Which of 8 films with (101) faces that contain arsenic has a work function of 4.25 eV, within 0.02 eV? We calculate the work function for one candidate at a time, with PBE in VASP.

For each candidate, earlier calculations provide the mean nearest-neighbour distance. The following table collects them.

\begin{tabular}{lrrr}
\hline
candidate & crystal structure & film & mean nearest-neighbour distance (Å) \\
\hline
SrFe2As2(101) & I4/mmm & 7.5 Å & 2.5040 \\
BaRu2As2(101) & I4/mmm & 11.9 Å & 2.6184 \\
CaFe2AsP(101) & – & 7 Å, As at the surface & 2.3575 \\
SrCo2As2(101) & I4/mmm & 3.7 Å & 2.4549 \\
SrNi2As2(101) & I4/mmm & 11.6 Å & 2.4903 \\
CaCo2As2(101) & I4/mmm & 7.5 Å & 2.4039 \\
BaCr2As2(101) & I4/mmm & 11.8 Å & 2.6234 \\
BaCo2As2(101) & I4/mmm & 3.8 Å & 2.4738 \\
\hline
\end{tabular}

We choose the next candidate with a rule from earlier results. For films with (101) faces that contain arsenic, the work function is mostly smaller when the mean nearest-neighbour distance is larger.

We start with CaFe2AsP(101). The result is 4.59 eV.

The result is too high. A crystal with a larger mean nearest-neighbour distance should help. We choose SrNi2As2(101), at 2.4903 Å, and get 4.39 eV.

This is too high. So we pick a crystal with a larger mean nearest-neighbour distance: SrFe2As2(101), with 2.5040 Å. It gives 3.98 eV.

The search ends here without a match. From the results so far and the rule behind the search, the wanted crystal should have a mean nearest-neighbour distance between 2.4903 Å and 2.5040 Å. No untried candidate falls in that range. The closest result was that of SrNi2As2(101), at 4.39 eV.